We're looking among 12 crystals of space group P-6m2 for one with a longitudinal speed of sound of 5.903 km/s, to within 0.100 km/s. We work through them one by one, using PET-OMAD-S in UPET. We already have the mean atomic mass for every candidate, listed below.

| candidate | mean atomic mass (u) |
|---|---|
| BaAlSi | 64 |
| BaScGeH | 64 |
| ZrTiC2 | 41 |
| Hf2Ta2CN3 | 97 |
| ZrTiGe2 | 71 |
| ZrTiSi2 | 49 |
| Mg2AlGaAu4 | 117 |
| Ru6WMo | 111 |
| NbIr6Mo | 168 |
| InAu2Sn | 157 |
| MgTiIn2N4 | 45 |
| MgMoN2 | 37 |

Here's a helpful pattern: among crystals of space group P-6m2, the mean atomic mass and the longitudinal speed of sound tend to move in opposite directions. A higher mean atomic mass mostly means a lower longitudinal speed of sound.

We start with MgMoN2, and its longitudinal speed of sound comes out at 7.509 km/s.

Since the result is above the target, we pick Hf2Ta2CN3 with its higher mean atomic mass of 97 u. That gives 5.843 km/s.

That matches the target of 5.903 km/s within the tolerance, so this crystal is the one we wanted.